### The volume per atom of TiBe12 (I4/mmm) as a function of biaxial strain in the (100) plane

At which biaxial strain in the (100) plane does the volume per atom of TiBe12 (I4/mmm) reach 8.656 Å³, within 0.020 Å³? This is answered here by calculations with MACE-MPA-0 in MACE. For reference, the available settings are 0, +0.75, +1.5 and +2.25 %, and no others.

A first run is made at 0 %. The result is 8.545 Å³. The value so far is too low. Since stretching a crystal usually gives it more volume, the next run moves to +0.75 %, which gives 8.664 Å³.

With this, the target of 8.656 Å³ is reached within the tolerance, and no further runs are needed. An interpolation between the runs places an exact value of 8.656 Å³ at roughly +0.700 %.